Question for this entry: at which pressure does the volume per atom of CaZn2Sb2 (P-3m1) come to 23.390 Å³ (within 0.100 Å³)? I answer it with PET-OMat-S runs in UPET 0.3.1. I can only run the calculations at 0, 2, 4 and 6 GPa.

First setting tried: 0 GPa. Result: 26.177 Å³. So far the result is too high. I know that pressure lowers the volume per atom, so the next setting to try was 2 GPa. It gave 25.078 Å³. The linear estimate from the last two runs is about 5.1 GPa. I used 6 GPa, the closest setting, and got 23.430 Å³. This is within tolerance, so the search ends after three runs.